## Searching among crystals that contain gallium for a crystal with a chosen Young's modulus

The aim is to find which of 13 crystals that contain gallium has a Young's modulus of 126.47 GPa, within 10.00 GPa, calculating one candidate at a time with PET-MAD-S 1.6 in UPET. From earlier calculations, formation energy is already known for each candidate:

| candidate | structure | formation energy (eV/atom) |
|---|---|---|
| GaCu2BS4 | I-4 | -0.603 |
| Al2GaSb2N | Cm | -0.275 |
| GaIn2Sb2N | P3m1 | 0.095 |
| Al2GaAu3Te6 | Cm | -0.258 |
| GaW4Te8 | F-43m | -0.085 |
| YScAl3GaN6 | C2 | -1.358 |
| ScAlGaN3 | C2/c | -1.245 |
| Al2GaInN4 | Pm | -0.976 |
| Al4GaSb5 | I-4 | -0.255 |
| La2Ga3Ir2Sb3 | Cm | -0.724 |
| AlGaIn2Sb4 | I-42m | -0.226 |
| Al3Ga3As5N | Pm | -0.497 |
| Ga6SbPSe4 | C2/m | -0.291 |

For crystals that contain gallium, earlier results indicate that Young's modulus mostly falls where formation energy is higher. The search uses this to pick candidates.

The first candidate is ScAlGaN3, with a Young's modulus of 383.52 GPa. Since the result is too high, Al2GaSb2N is chosen next for its higher formation energy of -0.275 eV/atom, and it gives 94.23 GPa. Next, Ga6SbPSe4 is chosen, since its formation energy of -0.291 eV/atom lies nearest to the -0.383 eV/atom given by a straight line through the last two results. It gives 70.04 GPa. This moved away from the target. Clearly formation energy is not the only factor, as Ga6SbPSe4 shows, and the search continues. Since the result is too low, Al3Ga3As5N is chosen next for its lower formation energy of -0.497 eV/atom, and it gives 112.33 GPa. Joining the last two results by a straight line gives a formation energy of about -0.566 eV/atom. GaCu2BS4, with -0.603 eV/atom, is nearest among those left and yields 119.73 GPa. This crystal is the one that was looked for, and the search ends here.